Using SevenNet with SevenNet-0, we search for the biaxial strain in the (001) plane that gives In3Cu2Au2Sn (Pmm2) a mean nearest-neighbour distance of 2.741 Å, accepting any result within 0.001 Å of this value. Runs are available at -0.5, 0, +0.5 and +1 % and at no other setting.

At +0.5 %, the starting point of the search, the result is 2.732 Å. Because the value is too low and the direction of the change is not yet known, a second calculation is carried out at 0 %, giving 2.737 Å.

Drawing a straight line through the two most recent results, we estimate that the target is reached near -0.40 %. We therefore run at -0.5 %, the closest available setting, and obtain 2.741 Å. The target of 2.741 Å is thus met within the tolerance, which concludes the search.